Setting the mean nearest-neighbour distance of KSrCO3F (P-6m2) by varying the strain along [0001] under uniaxial stress

At which strain along [0001] under uniaxial stress does the mean nearest-neighbour distance of KSrCO3F (P-6m2) reach 1.836 Å, within 0.001 Å? Runs with PET-MAD-S 1.6+D3(BJ) in UPET 0.3.1 answer this. Runs are restricted to -0.75, 0, +0.75 and +1.5 %, and the search is confined to these settings.

First, 0 %: the run gives 1.823 Å. It is known that stretching a crystal usually moves its atoms apart. Because the current value is too low, the next run used +1.5 % and obtained 1.836 Å. Since the result is within the tolerance, the search ends.